Selecting from crystals of three elements by Debye temperature

Which of 9 crystals of three elements has a Debye temperature of 554.1 K, within 20.0 K? The Debye temperature is calculated with MACE-MPA-0 in MACE, one candidate at a time. Previous calculations provide the mean nearest-neighbour distance for all candidates:

\begin{tabular}{lr}
\hline
candidate & mean nearest-neighbour distance (Å) \\
\hline
AlRhIr (P3m1) & 2.55 \\
Y2InSn5 (I4/mmm) & 3.32 \\
In3AuSn (Cm) & 3.08 \\
Ti6SiGe2 (P-62m) & 2.59 \\
Hf3Sn3O2 (P-62m) & 2.45 \\
B2TeC (I-42d) & 1.87 \\
AlInAs2 (R3m) & 2.52 \\
LiGaC (P6\_3/mmc) & 2.22 \\
PbBiO2 (P6\_3/mmc) & 2.34 \\
\hline
\end{tabular}

Earlier results for crystals of three elements show that those with a larger mean nearest-neighbour distance mostly have a lower Debye temperature. This guides the choice of the next candidate. The first candidate is PbBiO2. Its Debye temperature comes out as 210.5 K. Since the value is too low, B2TeC is chosen next for its smaller mean nearest-neighbour distance, 1.87 Å. It gives 630.0 K. The value lies above the target, so the next candidate needs a larger mean nearest-neighbour distance. LiGaC, with 2.22 Å, gives 339.4 K. Given the rule of the search and the results of three runs, the wanted mean nearest-neighbour distance should be between 1.87 Å and 2.22 Å. No candidate that has not yet been tried has a value in that span, so the search ends without a match. The best result was 630.0 K, for B2TeC.